Tuning the strain normal to the plane of MgSiO3 (R-3) through the biaxial strain in the (11-20) plane

The strain normal to the plane of MgSiO3 (R-3) is to be brought to −0.844 %, within 0.200 %, by choice of the biaxial strain in the (11-20) plane. Runs at several settings are calculated with r2SCAN in VASP. The runs are restricted to -3, -1.5, +1.5 and +3 %.

First, −3 % is tried. This gives 1.669 %.

It is known that a crystal that is stretched in a plane usually gets thinner across it. With the current value too high, the search was therefore moved to −1.5 %, which gave 0.814 %.

The linear estimate from the last two runs is about +1.4 %. At +1.5 %, the closest setting available, −0.772 % is obtained.

Since the tolerance is satisfied, the search stops at this point, after three runs.